Among 13 crystals of space group I-4m2, we look for a crystal whose minimum direct gap equals 1.2 eV within 0.1 eV. Each candidate is calculated in turn with LDA in SIESTA.

Earlier calculations provide the mean nearest-neighbour distance for every candidate, as the following table shows.

```json
[
  {"candidate": "ZrTiO4", "mean nearest-neighbour distance (Å)": 1.965},
  {"candidate": "Al3AsP2", "mean nearest-neighbour distance (Å)": 2.381},
  {"candidate": "HfSi2SnO8", "mean nearest-neighbour distance (Å)": 1.703},
  {"candidate": "ZrHfO4", "mean nearest-neighbour distance (Å)": 2.043},
  {"candidate": "Ga3AsP2", "mean nearest-neighbour distance (Å)": 2.371},
  {"candidate": "Cd3Te2Se", "mean nearest-neighbour distance (Å)": 2.706},
  {"candidate": "Cd3Hg2S5", "mean nearest-neighbour distance (Å)": 2.509},
  {"candidate": "ScPbSe2I", "mean nearest-neighbour distance (Å)": 2.744},
  {"candidate": "MgCd2Se3", "mean nearest-neighbour distance (Å)": 2.586},
  {"candidate": "Cd4HgSe5", "mean nearest-neighbour distance (Å)": 2.626},
  {"candidate": "ScSnSe2I", "mean nearest-neighbour distance (Å)": 2.718},
  {"candidate": "Zn5TeSe4", "mean nearest-neighbour distance (Å)": 2.433},
  {"candidate": "MgScTe2I", "mean nearest-neighbour distance (Å)": 2.789}
]
```

The choice follows a trend from earlier results for crystals of space group I-4m2: those with a larger mean nearest-neighbour distance mostly show a smaller minimum direct gap. We start with ZrTiO4, whose minimum direct gap comes out at 2.5 eV. This is too high, so we turn to a crystal with a larger mean nearest-neighbour distance: Ga3AsP2, with 2.371 Å, gives 1.4 eV. The straight line through the last two results meets the target at a mean nearest-neighbour distance of about 2.445 Å, so Zn5TeSe4, with 2.433 Å, comes next. It gives 1.2 eV. This crystal therefore matches the target of 1.2 eV, and the search stops after three runs.